The task here is to pick out, from 13 crystals of space group P4/mmm, one with a maximum zone-centre phonon frequency without LO shift of 838.63 cm⁻¹ to within 20.00 cm⁻¹. The maximum zone-centre phonon frequency without LO shift is calculated one crystal after another, using PBEsol in the unnamed code.

Earlier calculations give the volume per atom of every candidate, listed below.

\begin{tabular}{lr}
\hline
candidate & volume per atom (Å³) \\
\hline
Ta2PtW & 16.423 \\
Ni5SiAs & 11.478 \\
MgTiCo6C2 & 10.262 \\
LiIn & 18.654 \\
Cu2AgIr & 13.256 \\
BaNb2PbO6 & 13.344 \\
CaHf2PbO6 & 13.744 \\
AgMo & 15.713 \\
Mn2NiPd & 13.096 \\
VRuSi4 & 14.425 \\
GaAlSb2 & 23.079 \\
SrZrAl2O6 & 9.964 \\
CuW & 13.567 \\
\hline
\end{tabular}

Earlier results for crystals of space group P4/mmm show that those with a larger volume per atom mostly have a lower maximum zone-centre phonon frequency without LO shift. That guides which candidate to try. First candidate: MgTiCo6C2. Its maximum zone-centre phonon frequency without LO shift comes out at 759.91 cm⁻¹. The result is below the target, so the next candidate should have a smaller volume per atom. SrZrAl2O6 has 9.964 Å³ and comes out at 830.26 cm⁻¹. So this crystal is the one, and no further candidates need checking.